**Tuning the band gap of Zn4TeSe2S (Cm) by strain along [010] under uniaxial stress**

To find the strain along [010] under uniaxial stress at which Zn4TeSe2S (Cm) has a band gap of 0.98 eV within 0.01 eV, runs at several settings are calculated with PBEsol in SIESTA. The crystal structures had been relaxed with r2SCAN before these calculations. Calculations are available only at -2.4, -1.2, 0, +1.2 and +2.4 %.

At −1.2 %, the first calculation gives 0.94 eV. This is below the target. One run does not show which way to go, so a second run is made at 0 %. It gives 1.00 eV. The settings −1.2 % and 0 % are neighbours, and the target of 0.98 eV lies between their results, yet neither result falls within the tolerance. The closer of the two is 0 %, with 1.00 eV. A straight line between the two results would reach the target at about −0.4 %.